Among 8 crystals that contain manganese, one is sought whose mean nearest-neighbour distance is 2.617 Å within 0.030 Å. Calculations with mBEEF in VASP are run on one candidate after another.

Already known for all candidates is the mean atomic mass, listed below.

| candidate | structure | mean atomic mass (u) |
|---|---|---|
| Mn2C | I4/mcm | 41 |
| Ti2MnAl2FePd2 | P-4m2 | 59 |
| Mn2AlAgO4 | I-42m | 39 |
| MnAlCdAgO4 | I-4 | 46 |
| MnIr | P4/mmm | 124 |
| MnCo2Ge | Heusler | 61 |
| Mn2B | I4/mcm | 40 |
| MnNi4Ge3 | Im-3m | 63 |

For crystals that contain manganese, the mean atomic mass and the mean nearest-neighbour distance have mostly risen together in earlier results. So we pick candidates with that in mind. The first candidate is Mn2C. Its mean nearest-neighbour distance comes out at 2.119 Å. The value falls short, so we pick MnNi4Ge3, with a higher mean atomic mass of 63 u. Its result is 2.503 Å. That is below the target. A crystal with a higher mean atomic mass should help, so MnIr (124 u) is next, giving 2.617 Å. That matches 2.617 Å within the tolerance, so this is our crystal.